Identification of a crystal with a given ionisation energy from among films with (11-20) faces that contain sulfur

Among 8 films with (11-20) faces that contain sulfur, one is sought whose ionisation energy equals 6.91 eV within 0.09 eV. The candidates are calculated one after the other with HSE06 in VASP.

For each candidate, the band gap has already been calculated. The values are as follows.

| candidate | crystal structure | film | band gap (eV) |
|---|---|---|---|
| MgS(11-20) | wurtzite | 10.1 Å | 4.513 |
| Zn2Cd3Te3S2(11-20) | R3m | 8.5 Å | 2.362 |
| CaCu2S2(11-20) | P-3m1 | 15.4 Å | 2.291 |
| ScInS2(11-20) | P6_3/mmc | 9.2 Å | 1.803 |
| Zn3HgS4(11-20) | P3m1 | 9.6 Å | 2.679 |
| ZnHgS2(11-20) | R3m | 4.0 Å | 2.889 |
| ZnAlPS(11-20) | R3m | 9.6 Å | 2.591 |
| Ga4CdSb4S(11-20) | R3m | 4.3 Å | 1.812 |

Since earlier results for films with (11-20) faces that contain sulfur show that a larger band gap mostly accompanies a higher ionisation energy, this relation serves as a guide in choosing among the candidates.

1. The search begins with ScInS2(11-20). Its ionisation energy is calculated to be 4.47 eV.
2. The result lies below the target. The next choice is therefore MgS(11-20), whose band gap of 4.513 eV is larger. Its result is 7.15 eV.
3. Since the value is too high, a candidate with a smaller band gap is chosen, namely ZnHgS2(11-20) (2.889 eV). The calculation gives 6.50 eV.

The search therefore ends without a match. On the evidence of the results so far and the rule that guided the search, the wanted crystal should have a band gap between 2.889 eV and 4.513 eV, yet none of the untried candidates falls within that interval. The closest value obtained was that of MgS(11-20), at 7.15 eV.